For CoSi2 (fluorite), the question is which pressure yields a minimum optical phonon frequency of 340.8 cm⁻¹ within 2.0 cm⁻¹. Calculations with r2SCAN, carried out in VASP, provide the answer. Calculations are available only at the following settings: 0, 5, 10 and 15 GPa.

Starting at 15 GPa, the result is 386.3 cm⁻¹. With the extreme setting already giving too high a value, the search can only proceed in one direction. The next run therefore uses 5 GPa, and the value it gives is 356.4 cm⁻¹. A straight line through the last two runs reaches the target at about -0.2 GPa. The nearest available setting is 0 GPa, which gives 339.6 cm⁻¹. With the result now inside the tolerance, the search ends. It required three runs in all.